## Adjusting the biaxial strain in the (0001) plane to set the band gap of ZrPCl (P3m1)

Using GLLB-SC in GPAW, we look for the biaxial strain in the (0001) plane at which the band gap of ZrPCl (P3m1) equals 2.841 eV to within 0.010 eV. We took the structures as relaxed with PBE+D3(BJ) and did not relax them again. Only the settings -1.6, -0.8, 0, +0.8 and +1.6 % can be computed, and the search is restricted to these values.

At 0 %, the first calculation gives 3.017 eV. The value is above the target. With only one point we cannot tell the direction, so we try +1.6 % next and get 3.047 eV.

That took us further from the target, so the next run is at -0.8 % instead, giving 2.932 eV. We moved in the right direction, but not far enough. The next run is at -1.6 %, further on, and gives 2.837 eV. That is close enough to the target of 2.841 eV, and the search stops after four runs.